# Tuning the Young's modulus of Al4C3 (R-3m) by pressure

Target: a Young's modulus of 303 GPa (within 2 GPa) for Al4C3 (R-3m). The pressure is varied and each setting is calculated with PET-OMAD-S in UPET 0.3.1. The entries for this crystal cover 0, 5, 10, 15 and 20 GPa and no other settings.

First run: 5 GPa, giving 271 GPa. Since the result falls short of the target and a single run cannot show the direction, 10 GPa is tried next. The result is 283 GPa. Drawing a straight line through the last two runs puts the target near 18.3 GPa. The closest available setting is 20 GPa, which gives 303 GPa. This value is close enough to 303 GPa, so no further runs are needed. Total: three runs.